## Search over biaxial strain in the (001) plane for a target density of ZnBi (Pbca)

At which biaxial strain in the (001) plane does the density of ZnBi (Pbca) come to 8.600 g/cm³? The tolerance is 0.010 g/cm³. Runs are done with PBEsol in VASP. Calculations can be done for -0.8, 0, +0.8 and +1.6 % and for no other settings.

First setting +1.6 %. The value comes out as 8.526 g/cm³.

The result is too low. From physics, stretching a crystal usually lowers its density. That points to +0.8 % as the next setting. +0.8 % gives 8.597 g/cm³. This is within the tolerance. The search ends here.